From a pool of 13 crystals that contain zirconium, one candidate at a time is calculated with SevenNet-l3i5 in SevenNet, with the goal of finding a shear modulus of 79 GPa to within 4 GPa. Earlier calculations provide the volume per atom for every candidate, as summarised in the following table.

| candidate | structure | volume per atom (Å³) |
|---|---|---|
| La3LuZr4O14 | R-3m | 14.290 |
| Sr3ZrRuO7 | I4mm | 14.576 |
| ZrCdCu2Se4 | I-42m | 25.366 |
| Zr2HfNbN4 | I-4m2 | 11.793 |
| ZrGeN2 | R-3m | 13.469 |
| Zr4CoPt3Si4 | Pm | 16.212 |
| Zr2TiSiO8 | I-4m2 | 12.000 |
| Zr2HfTi2N5 | R-3m | 11.178 |
| ZrAl6W | C2/m | 16.185 |
| ZrSi2Ge2C | Imm2 | 18.824 |
| Zr7NbN8 | C2/m | 12.120 |
| Zr2TaSi9C12 | P31m | 11.809 |
| Zr3C | P6_322 | 19.338 |

Earlier results for crystals that contain zirconium indicate that those with a larger volume per atom mostly have a lower shear modulus, and this trend guides the choice of candidates.

We begin with Zr3C, for which the shear modulus is 37 GPa. The result is below the target, so Sr3ZrRuO7, with a smaller volume per atom of 14.576 Å³, is calculated next and gives 65 GPa. A linear estimate based on the two latest results gives a volume per atom of about 12.195 Å³. The closest remaining crystal, Zr7NbN8 (12.120 Å³), yields 116 GPa. From a linear estimate through the last two points, the target should lie at a volume per atom of approximately 13.902 Å³. We therefore calculate La3LuZr4O14 (14.290 Å³), the nearest remaining candidate, obtaining 80 GPa. The result agrees with 79 GPa within the tolerance, so this crystal is the one sought.